We search 8 crystals with the wurtzite structure for a crystal with a band gap of 4.00 eV, accepting deviations up to 0.10 eV. Each candidate is calculated separately with RPBE in GPAW. As a preliminary step, the crystal structures had been relaxed with PBE, and these structures were then used unchanged. To guide the search, we use the mean atomic mass, which is known for each candidate and is shown below.

| candidate | mean atomic mass (u) |
|---|---|
| AlN | 20 |
| InN | 64 |
| SiGe | 50 |
| InSb | 118 |
| InAs | 95 |
| SiC | 20 |
| SiSn | 73 |
| BeTe | 68 |

The choice of candidate follows a trend seen in earlier results for crystals with the wurtzite structure: where the mean atomic mass is higher, the band gap is mostly smaller.

The first candidate is SiGe, for which the band gap comes out as 0.46 eV.

This is too low, so the next candidate should have a lower mean atomic mass. We choose AlN, whose mean atomic mass is 20 u, and obtain 4.02 eV.

Since the value falls inside the tolerance, the search ends here with this crystal as the one sought.